## Finding the biaxial strain in the (001) plane that gives GeO2 (rutile) a chosen volume per atom

Using PBEsol in VASP 6.6.1, we search for the biaxial strain in the (001) plane at which the volume per atom of GeO2 (rutile) comes to 9.49 Å³, allowing a deviation of 0.01 Å³. We can run the calculation only at 0, +0.5, +1 and +1.5 %.

A first calculation at 0 % returns 9.43 Å³. So far the value is too low. Given that stretching a crystal usually gives it more volume, the search turns to +1 %, where the calculation yields 9.56 Å³. The last two runs, joined by a straight line, point to roughly +0.46 %. We choose +0.5 %, the nearest available setting, and find 9.49 Å³. With this value inside the tolerance, the search stops. It takes three runs in all.